**A target mean nearest-neighbour distance among crystals of two elements**

The task is to find, among 16 crystals of two elements, one with a mean nearest-neighbour distance of 2.5978 Å, give or take 0.0300 Å. Each candidate is calculated in turn with MACE-MPA-0 in MACE.

Each candidate comes with a known mean atomic mass:

| candidate | structure | mean atomic mass (u) |
|---|---|---|
| CoAs | NiAs type | 66.9 |
| SnC | wurtzite | 65.4 |
| Cu3P | ReO3 type | 55.4 |
| Zn2Al7 | P-31m | 35.5 |
| Mn2W | P6_3/mmc | 97.9 |
| Cd7Ge | P4/mmm | 107.4 |
| Nb5W | P2/m | 108.1 |
| Pt3Mo2 | P-3m1 | 155.4 |
| Ge3Sn | P2_1/m | 84.1 |
| CoF2 | rutile | 32.3 |
| Pd2Ge | P6_3/mmc | 95.2 |
| Y2O3 | P4_2/mcm | 45.2 |
| Ti2Cu | I4/mmm | 53.1 |
| TiCo | CsCl type | 53.4 |
| GeC7 | P-43m | 19.6 |
| NbPt3 | Cu3Au type | 169.5 |

For crystals of two elements, the mean atomic mass and the mean nearest-neighbour distance tend to rise together. Earlier results show that a higher mean atomic mass mostly means a larger mean nearest-neighbour distance. The search follows that hint.

1. The search opens with Cu3P. Its mean nearest-neighbour distance is 2.1834 Å.
2. This is below the target. A candidate with a higher mean atomic mass should help, and Cd7Ge has one, at 107.4 u. Its result is 3.1525 Å.
3. Following a straight line through the last two points leads to a mean atomic mass of about 77.6 u. Among the remaining crystals, Ge3Sn is closest, at 84.1 u. It yields 2.5453 Å.
4. Drawing a straight line through the last two results suggests a mean atomic mass of about 86.1 u. Next is Pd2Ge, which comes nearest with 95.2 u. It returns 2.6138 Å.

The result falls within the tolerance. This is the crystal the search set out to find.